We search 13 crystals of four elements for a longitudinal speed of sound of 6.1 km/s within 0.1 km/s, calculating each candidate separately with HSE06 in the unnamed plane-wave code.

The table below shows the volume per atom of each candidate, as found in earlier calculations.

| candidate | structure | volume per atom (Å³) |
|---|---|---|
| SrMnWO6 | P312 | 13.27 |
| Ca2ScBiO6 | R-3 | 13.09 |
| SrMnTeO6 | P312 | 13.40 |
| Sr2NiCuP2 | P-6m2 | 20.33 |
| ScIn2Cu3O6 | C2/m | 13.44 |
| CaYFe2O5 | P4/mmm | 12.15 |
| Ba6SiGeO2 | P4/mmm | 30.87 |
| AlNiCuIr | Pmmm | 12.36 |
| Ga2CuPS2 | I-4m2 | 19.46 |
| MgSn3C4N8 | R-3m | 14.86 |
| BaCa3Sb2O | I4mm | 28.54 |
| MgSiSbAs | I2_12_12_1 | 26.55 |
| Zn3Be3TeSe5 | Cm | 20.97 |

For crystals of four elements, earlier results link a larger volume per atom to a lower longitudinal speed of sound in most cases, and the choice of the next candidate follows this trend.

1. The first candidate is MgSiSbAs, with a longitudinal speed of sound of 4.8 km/s.
2. To raise the value, the next candidate is MgSn3C4N8, with a smaller volume per atom of 14.86 Å³. It gives 5.2 km/s.
3. Since the value is too low, we move to a smaller volume per atom and calculate CaYFe2O5 (12.15 Å³), which yields 6.9 km/s.
4. A linear estimate through the last two results gives a volume per atom of about 13.43 Å³ for the target. ScIn2Cu3O6, at 13.44 Å³, comes closest among those left and yields 5.8 km/s.
5. The last two results, joined by a straight line, point to a volume per atom of about 13.09 Å³. Of the candidates left, Ca2ScBiO6 lies closest with 13.09 Å³. It gives 6.5 km/s.
6. The result exceeds the target. We pick SrMnTeO6, with a larger volume per atom of 13.40 Å³, and obtain 6.0 km/s.

With this result inside the tolerance, the search is complete.